The aim is to find the pressure at which the volume per atom of BaSnN3 (cubic perovskite) reaches 16.35 Å³, to within 0.04 Å³. Calculations with PBE in SIESTA are used for this. The available settings are limited to 0, 1.5, 3 and 6 GPa.

The first run, at 3 GPa, gives 15.89 Å³. With the result too low and given that pressure lowers the volume per atom, the search moves to 0 GPa: 16.34 Å³. This is within the tolerance, so the search ends.